Screening crystals of two elements for a given elastic constant C11

Here 8 crystals of two elements are screened for an elastic constant C11 of 271.23 GPa, within 10.00 GPa. The elastic constant C11 of each candidate is computed separately with MACE-MPA-0 in MACE. Earlier calculations provide the mean nearest-neighbour distance of the candidates. The following table summarises them.

```
candidate,structure,mean nearest-neighbour distance (Å)
HfFe,WC type,2.6652
ScIn3,Cu3Au type,3.2074
TaC,P6_3/mmc,2.1332
VAl,P4/mmm,2.6393
TiMo,CsCl type,2.7419
HfO2,fluorite,2.1966
MgTe,zinc blende,2.8097
RuO2,rutile,1.9775
```

Earlier results for crystals of two elements point to a relation between mean nearest-neighbour distance and elastic constant C11. A larger mean nearest-neighbour distance mostly comes with a lower elastic constant C11. The search is guided by this relation. HfFe is calculated first. The result is 52.62 GPa. A result that is too low calls for a smaller mean nearest-neighbour distance. The candidate HfO2 has 2.1966 Å. It yields 581.60 GPa. Since the result lies above the target, a crystal with a larger mean nearest-neighbour distance is taken next: VAl, at 2.6393 Å, which gives 276.68 GPa. This crystal is therefore the one that was sought.